Screening crystals that contain boron for a wanted volume per atom

Among 11 crystals that contain boron, the goal is a volume per atom of 15.3 Å³, within 0.6 Å³. Candidates are calculated individually with LDA using GPAW.

Each candidate's mean atomic mass is known beforehand and shown below.

| candidate | structure | mean atomic mass (u) |
|---|---|---|
| Ga2BP3 | I-4m2 | 41 |
| BSb | P-6m2 | 66 |
| AlB3N4 | P-43m | 14 |
| CeBC | I4mm | 54 |
| Cd3BN3 | P4/mmm | 56 |
| Al2BSb3 | P3m1 | 72 |
| YB2 | P6/mmm | 37 |
| YB2C2 | P4/mbm | 27 |
| LuRh3B | Pm-3m | 99 |
| MoB | WC type | 53 |
| CuBO2 | I-42d | 27 |

In crystals that contain boron, the mean atomic mass and volume per atom have tended to move together in earlier results: a higher mean atomic mass mostly means a larger volume per atom. That guides the search.

1. The first candidate is CuBO2, with a volume per atom of 7.7 Å³.
2. The value is below the target. A crystal with a higher mean atomic mass is needed, so I took CeBC (mean atomic mass of 54 u), and it gives 15.0 Å³.

With this result the crystal counts as a match for 15.3 Å³, and no further candidates need to be checked.